Goal: among 11 crystals that contain yttrium, one with a maximum zone-centre phonon frequency without LO shift of 279 cm⁻¹, within 30 cm⁻¹. I run HISS in the unnamed code on the candidates one after the other. The volume per atom for every candidate is known from previous runs. Here they are:

| candidate | structure | volume per atom (Å³) |
|---|---|---|
| Y3GaO | Pm-3m | 20.527 |
| Y3Zn2Pd | P4/mmm | 22.581 |
| Y2C3N6 | C2/m | 12.608 |
| Y3Zn2Ag | P4/mmm | 23.454 |
| Y2TaN3O | Immm | 13.350 |
| Y3InO | Pm-3m | 21.636 |
| Y3ScO | Pm-3m | 23.595 |
| Y3AlO | Pm-3m | 20.933 |
| YGaO3 | R-3c | 10.782 |
| Y3Zn2Cu | P4/mmm | 22.556 |
| Y3Zn2Au | P4/mmm | 23.062 |

For crystals that contain yttrium, earlier results suggest that when the volume per atom is larger, the maximum zone-centre phonon frequency without LO shift is mostly lower. That guides my next pick.

For Y2C3N6, the first candidate, the result is 2172 cm⁻¹.

Too high. I moved to Y3ScO, whose volume per atom is larger (23.595 Å³), and got 295 cm⁻¹.

Good enough: this crystal meets the target, and it took two runs.